Finding the biaxial strain in the (001) plane that gives ZrHfSi2 (P2_1/m) a prescribed density

The density of ZrHfSi2 (P2_1/m) is to be brought to 7.653 g/cm³, with a tolerance of 0.007 g/cm³, by varying the biaxial strain in the (001) plane. All values are obtained from PBE calculations in GPAW. It is assumed that runs are possible at -0.5, 0, +0.5 and +1 % and at no other settings.

The search is begun at 0 %, where 7.741 g/cm³ is found. It is known that stretching a crystal usually lowers its density. With the current value too high, the setting is therefore moved to +0.5 %, and 7.695 g/cm³ is obtained. A straight line through the last two runs reaches the target at about +0.96 %. The nearest available setting is +1 %, which gives 7.649 g/cm³. This meets the target: at +1 %, the value is 7.649 g/cm³.